## Which of the films that contain zinc has the ionisation energy I am after

I am searching 15 films that contain zinc for an ionisation energy of 5.16 eV, within 0.03 eV, calculating one candidate at a time with PW91 in GPAW. Before these runs, the structures were relaxed with PBEsol.

I collected the band gap of the candidates from earlier calculations:

\begin{tabular}{lrrr}
\hline
candidate & crystal structure & film & band gap (eV) \\
\hline
ZnO(001) & rock salt & 14.9 Å & 0.874 \\
Zn2TeSe(11-20) & P3m1 & 8.3 Å & 2.030 \\
ZnCdHgSe3(11-20) & P3m1 & 4.2 Å & 1.725 \\
MgZnO2(010) & – & 11 Å, Mg at the surface & 1.744 \\
Zn2Si2Sb2AsP(11-20) & – & 8 Å, P at the surface & 0.393 \\
MgZn2SnO4(010) & – & 11 Å, Sn at the surface & 2.116 \\
Zn2SeS(11-20) & R3m & 7.8 Å & 2.212 \\
MgZn2CdO4(010) & – & 11 Å, Cd at the surface & 0.681 \\
ZnCd2Te3(11-20) & P3m1 & 9.0 Å & 1.645 \\
MgZnNF(11-20) & P-6m2 & 7.0 Å & 1.379 \\
Zn6Te5Se(100) & C2 & 12.7 Å & 1.678 \\
ZnP2(001) & P4\_12\_12 & 9.2 Å & 1.425 \\
ZnHgSe2(11-20) & P3m1 & 8.3 Å & 1.290 \\
ZnHgSeS(11-20) & R3m & 8.1 Å & 1.266 \\
ZnCdSe2(11-20) & P3m1 & 8.3 Å & 1.790 \\
\hline
\end{tabular}

From what I have seen before for films that contain zinc, the band gap and the ionisation energy tend to rise together. I pick candidates on that basis.

For Zn2Si2Sb2AsP(11-20), the first candidate, the result is 4.99 eV. To bring the value up I chose MgZn2CdO4(010), whose band gap of 0.681 eV is larger. Its result is 5.14 eV. Good enough: this crystal meets the target, and it took two runs.